## A target minimum direct gap among crystals that contain niobium

Which of 10 crystals that contain niobium has a minimum direct gap of 1.5 eV, within 0.1 eV? To answer this, PBE calculations are run in Quantum ESPRESSO 7.5 on one candidate after another.

Earlier calculations provide the mean nearest-neighbour distance of each candidate, and the table below summarises them.

```
candidate   structure  mean nearest-neighbour distance (Å)
Li2NbVO6           R3                                 1.85
NaNbSe2      P6_3/mmc                                 2.72
NbAsO5             Cc                                 1.81
NbBiO5             Cc                                 1.97
TaNbAl2O8          Cm                                 1.85
ScNbO4          P-4m2                                 2.01
Ba2NbInO6      P4/mmm                                 2.20
Li2TaNbO6        P4/m                                 2.06
Ba2YNbO6       P4/mmm                                 2.23
Li2TaNbSe6         R3                                 2.52
```

Earlier results suggest a useful rule for crystals that contain niobium: where the mean nearest-neighbour distance is larger, the minimum direct gap is mostly smaller. The search followed this rule in choosing candidates.

The first calculation is made for ScNbO4 and gives 2.1 eV. The value exceeds the target, and the search therefore moves to a larger mean nearest-neighbour distance. For Ba2NbInO6, with a mean nearest-neighbour distance of 2.20 Å, the result is 1.5 eV. At 1.5 eV, Ba2NbInO6 falls within the tolerance, and it is taken as the answer. In all, two runs were needed.